This search looks for the strain along [001] under uniaxial stress at which TaAlO4 (Cmc2_1) has a volume per atom of 12.139 Å³, within 0.020 Å³. Each run uses PET-OMat-S in UPET 0.3.1. Runs are available only at -3, -1.5, 0, +1.5 and +3 %.

The search starts at +3 %. The result is 12.457 Å³.

The last result was too high. The next setting was chosen on the side indicated by a known effect. That effect is that stretching a crystal usually gives it more volume. With 0 %, the value is 12.241 Å³.

A linear estimate from the last two runs puts the target near -1.4 %. The closest setting is -1.5 %, which gives 12.140 Å³.

The search finished after three runs. The last result is within the tolerance.